At which biaxial strain in the (001) plane does NbAlFe2 (Heusler) reach a minimum optical phonon frequency of 222.8 cm⁻¹, within 0.8 cm⁻¹? We answer that by running PBEsol calculations in GPAW. The runs are limited to -1.5, -0.75, 0, +0.75 and +1.5 %, with nothing in between.

Starting at 0 %, we get 234.6 cm⁻¹. The value is above the target, but one run doesn't tell us which way to move. At -1.5 % we get 238.6 cm⁻¹.

Wrong direction, so we go the other way, to +0.75 %, and get 228.7 cm⁻¹. A linear estimate based on the last two runs says about +2.09 %. The nearest setting we have is +1.5 %, giving 222.5 cm⁻¹. This result meets the target within the tolerance, and with four runs made, we're finished.